Which pressure gives BaO (rock salt) a lattice parameter a of 5.558 Å, within 0.005 Å? Runs with revTPSS in VASP settle it. Runs are possible only at the following settings: 0, 1, 2 and 4 GPa.

First run: 0 GPa, result 5.583 Å. So far the result is too high. Because pressure usually shortens the lattice parameters, the search moves to 2 GPa, which gives 5.535 Å. A linear estimate from the last two runs puts the target near 1.0 GPa. The closest setting, 1 GPa, gives 5.558 Å. This is within the tolerance of the target, so the search ends.